### Determination of the biaxial strain in the (001) plane at which Sr2HfTiO6 (I4/m) attains a prescribed density

Calculations with MACE-MPA-0+D3(BJ), performed with MACE 0.3.16, are used to establish at which biaxial strain in the (001) plane the density of Sr2HfTiO6 (I4/m) comes to 6.24 g/cm³ within 0.01 g/cm³. The settings open to calculation are restricted to 0, +0.75, +1.5 and +2.25 %.

A value of 6.43 g/cm³ results from the first run, at 0 %. Because the current result is too high and stretching a crystal usually lowers its density, the search proceeds to +0.75 %. The value found there is 6.37 g/cm³. A straight line through the last two runs reaches the target at about +2.38 %. The nearest available setting is +2.25 %, which gives 6.24 g/cm³. With this result the target of 6.24 g/cm³ is reached within the tolerance, and the search is ended.